The share of Sb replaced by As at which AlIn3Sb4 (Pmm2) attains a specified density

The density of AlIn3Sb4 (Pmm2) is to be brought to 4.979 g/cm³, within 0.007 g/cm³, by adjusting the share of Sb replaced by As. All runs use PBE in VASP. Only the settings 0, 37.5, 50, 87.5 and 100 % are accessible to the calculations.

Starting at 37.5 %, the value obtained is 5.089 g/cm³. Being too high, the result calls for a second run to establish the direction. At 0 %, the value is 5.119 g/cm³. The last step went the wrong way, so 50 %, on the other side, is tried next. It gives 5.074 g/cm³. Because the previous step fell short, the search proceeds further, to 87.5 %. The value obtained is 5.005 g/cm³. Moving further in the same direction, the next run is made at 100 %, with the result 4.983 g/cm³. This lies within the tolerance, and the search ends here.